The question here is which of 16 crystals that contain indium has a mean nearest-neighbour distance of 2.43 Å, to within 0.05 Å. I calculated the mean nearest-neighbour distance of the candidates one after another with SCAN, using VASP.

I list below the mean atomic mass of each candidate, which is known in advance.

| candidate | structure | mean atomic mass (u) |
|---|---|---|
| In2SbP | P-4m2 | 96 |
| AlGa2In3N6 | P31m | 50 |
| GaInSbAs | P3m1 | 95 |
| GaIn2SbAs2 | Imm2 | 95 |
| Al2In | CdI2 type | 56 |
| ScInTe2 | R-3m | 104 |
| In2Ge | antifluorite | 101 |
| Ti4AlInC2 | P-6m2 | 45 |
| Sc3InO6 | Pc | 35 |
| InPb | CsCl type | 161 |
| AlGaInP3 | Imm2 | 51 |
| InBi | R-3m | 162 |
| AlIn2Sb3 | I-4m2 | 104 |
| InAlSb2 | P3m1 | 96 |
| GaIn3P4 | P-43m | 67 |
| AlInSe3 | Cm | 76 |

Earlier results for crystals that contain indium show that those with a higher mean atomic mass mostly have a larger mean nearest-neighbour distance. I used this trend to guide the choice of candidates.

The first candidate was InBi, for which I obtained a mean nearest-neighbour distance of 3.45 Å.

That is too high. Moving to a lower mean atomic mass, I calculated GaIn3P4, whose mean atomic mass is 67 u, and found 2.45 Å.

This matches the target of 2.43 Å within the tolerance, so the search ended here after two runs.